Calculations with HSE06@PBE in GPAW are used to search 14 crystals that contain gallium. The target is a band gap of 1.43 eV, with a tolerance of 0.07 eV. One candidate is calculated at a time. The structures used here come from an earlier relaxation with PBEsol. The mean atomic mass requires no new calculation. The table shows it for every candidate.

| candidate | structure | mean atomic mass (u) |
|---|---|---|
| GaP | wurtzite | 50 |
| Ga3P2N | Imm2 | 48 |
| GaInHgSe4 | Aem2 | 100 |
| Ga2InP3 | C222_1 | 58 |
| Al2GaAs2P | Cm | 51 |
| GaIn5P6 | P-4m2 | 69 |
| AlGa4As5 | Imm2 | 68 |
| AlGa2Sb3 | C222_1 | 89 |
| AlGaHgS4 | I-4 | 61 |
| Ga5As3P2 | Cm | 64 |
| Al2GaInSb4 | Pmm2 | 91 |
| Al2Ga3InN6 | R3 | 38 |
| AlGa2AsP2 | Imm2 | 51 |
| AlGaSbP | R3m | 62 |

Earlier results for crystals that contain gallium show a pattern. Those with a higher mean atomic mass mostly have a smaller band gap. This guides the choice of candidates.

The starting candidate is Ga5As3P2. The value obtained is 1.81 eV. The result lies above the target. We therefore turn to a crystal with a higher mean atomic mass: GaIn5P6, at 69 u. Its value is 1.46 eV. The search is complete after two runs. This is the crystal sought.